The target is a bulk modulus of 53.5 GPa within 3.0 GPa. Candidates are 12 crystals of four elements, calculated successively with N12 in VASP 6.6.1.

Earlier calculations give the mean nearest-neighbour distance of each candidate:

| candidate | structure | mean nearest-neighbour distance (Å) |
|---|---|---|
| Mg2InAgSe4 | I-42m | 2.573 |
| LiIn3P2Te2 | P-4m2 | 2.611 |
| Mg2ZnCdO4 | R-3m | 2.132 |
| In3AgP2Te2 | P-4m2 | 2.630 |
| Ca2InAgSe4 | I-42m | 2.658 |
| Rb2KNb3O9 | P3m1 | 2.046 |
| LiAlCd2Se4 | I-42m | 2.469 |
| AlCd2AuSe4 | I-42m | 2.482 |
| BaSrTi2O6 | R3m | 2.035 |
| AlAgSiS4 | I-4 | 2.186 |
| Sr2ZnBiP | P2_1/m | 2.624 |
| In3AuP2Te2 | P-4m2 | 2.617 |

Earlier results for crystals of four elements show that a larger mean nearest-neighbour distance mostly goes with a lower bulk modulus, which guides the choice. The first candidate, Mg2InAgSe4, gives 47.5 GPa. Since the value lies below the target, we turn to AlCd2AuSe4, whose mean nearest-neighbour distance is smaller at 2.482 Å. It gives 55.6 GPa. This crystal is the one sought, and the search ends.